The question to be answered is which of 13 crystals that contain silver has a band gap of 2.20 eV, within 0.06 eV. The band gap is calculated for one candidate at a time with HSE06 in VASP.

The following table gives the known mean atomic mass of every candidate.

```
candidate	structure	mean atomic mass (u)
Zn2GaAgS4	Aem2	54.6
In2Ag2Te3Se	C2	113.4
Cs2AgBiCl6	Fm-3m	79.5
AlAgHg2S4	I-42m	83.0
MgAg2SiTe4	I-4	97.3
Sc2CuAgS4	I-4	48.7
InAg2BS4	I-4	58.7
AlGa3Ag4Se8	C2	81.2
Al3InAg4Se8	C2	78.7
GaAgHg2S4	I-42m	88.4
Ag2Te	Cmcm	114.4
ScAg2BiS4	P2/m	74.7
ZnAgAsO4	I-4	44.6
```

The selection is guided by earlier results for crystals that contain silver, in which a higher mean atomic mass mostly accompanies a smaller band gap.

A first calculation is made for Ag2Te, giving 1.20 eV. The value lies below the target. A candidate with a lower mean atomic mass is therefore needed, and Al3InAg4Se8, with 78.7 u, is calculated, giving 1.90 eV. The linear estimate from the last two results is a mean atomic mass of about 63.4 u. Since InAg2BS4, at 58.7 u, is the closest candidate remaining, it is calculated next, giving 2.20 eV. The crystal sought has thus been found, after three runs.